The question addressed was at which share of Se replaced by Te the mean nearest-neighbour distance of LiFeSeS (P3m1) attains 2.191 Å, within 0.002 Å. It was answered by LDA calculations performed with VASP. Calculations can be performed only at the following settings: 0, 25, 75 and 100 %.

The first run, at 25 %, gave 2.197 Å. With the value above the target and only one run available, a second point was required. At 75 %, 2.216 Å was obtained. A linear estimate from the two most recent runs gives about 9 %. Since 0 % is the nearest available setting, it was used. The result was 2.190 Å. This lies within the tolerance, and the search is ended.